We want the strain along [1-100] under uniaxial stress at which the mean nearest-neighbour distance of BN (P-6m2) comes to 1.404 Å, give or take 0.002 Å. Calculations with rev-vdW-DF2 in VASP should tell us. Keep in mind that the calculations can only be done at -4.5, -3, -1.5 and 0 %.

Starting point: 0 %, which gives 1.449 Å. So far the result is too high. We know that stretching a crystal usually moves its atoms apart, so that points to -3 % as the next setting. It gives 1.419 Å.

A straight line through the last two runs reaches the target at about -4.5 %. The nearest available setting is -4.5 %, which gives 1.405 Å. The search ends here, since this is within the tolerance. Total: three runs.

Here is the full list of runs described above, in order:

| strain (%) | mean nearest-neighbour distance (Å) |
|---|---|
| 0 | 1.449 |
| -3 | 1.419 |
| -4.5 | 1.405 |